For GeSnTeS (R3m), the shear strain between [1-100] and [0001] is adjusted until the calculated minimum direct gap lies within 0.006 eV of 0.382 eV. All runs use SCAN in VASP 6.6.1. The atomic positions and cell shapes come from an earlier relaxation with r2SCAN+rVV10. The set of permitted settings is restricted to 0, +1.12, +2.25 and +3.38 %.

Starting at 0 %, the result is 0.464 eV. With +1.12 %, the next run gives 0.425 eV. This setting was chosen because the first run, made at the outermost available setting, gave a value above the target, which leaves settings on one side only.

From the last two runs a linear estimate gives about +2.4 %, so the next run is at +2.25 %, the nearest setting to it. It returns 0.385 eV. With this result the target of 0.382 eV is reached within the tolerance, and the search stops.